**Matching a target density within a set of crystals of two elements**

The task is to find, among 11 crystals of two elements, a crystal with a density of 11.85 g/cm³ within 0.30 g/cm³. We calculate one candidate after another with PBEsol, using VASP 6.6.1.

Each candidate comes with a known mean atomic mass, listed in the table below.

```
candidate,mean atomic mass (u)
Ni3Te2 (P2_1/m),86
ZrS (P4/nmm),62
NbS (rock salt),62
Si4Ge (C2),37
CoAg3 (Imm2),96
Ag3As (Pmm2),100
TaS (NiAs type),107
LiZn (P4/mmm),36
ZrCu (Cm),77
AuBi4 (P4/nbm),207
SrAl2 (cubic Laves),47
```

The choice follows a trend from earlier results. In crystals of two elements, the density is mostly higher when the mean atomic mass is higher.

Our first calculation treats SrAl2 and gives a density of 3.41 g/cm³. The value falls short of the target. We therefore try AuBi4, which has a higher mean atomic mass of 207 u, and obtain 11.98 g/cm³. The search stops here, after two runs, because this crystal meets the target closely enough.